Which of 9 crystals that contain tellurium has a density of 4.8 g/cm³, within 0.1 g/cm³? The density is calculated for one candidate at a time, with PBE in the unnamed code.

Each candidate's mean atomic mass is known beforehand, as listed below.

```
candidate  structure  mean atomic mass (u)
Te2Se          Pn-3m                   111
Sn2TeO3        P-6m2                    69
In3SbTe2        Immm                   120
Be2Te            R3m                    49
Nb2Te          P-6m2                   104
Mg3CdTe4       P-43m                    87
LaTe4           P4mm                   130
TaBiTe4         Cmmm                   150
LaTe       rock salt                   133
```

Earlier results for crystals that contain tellurium suggest a rule. A higher mean atomic mass mostly comes with a higher density. Candidates were chosen with this in mind.

1. The search begins with In3SbTe2, which gives 6.6 g/cm³.
2. This exceeds the target. Sn2TeO3 is chosen next, since its mean atomic mass of 69 u is lower. The result is 5.1 g/cm³.
3. The last two results define a straight line. It reaches the target near a mean atomic mass of 59 u. Be2Te, with 49 u, is closest. It yields 4.8 g/cm³.

This is the crystal that was looked for. No further crystals were checked.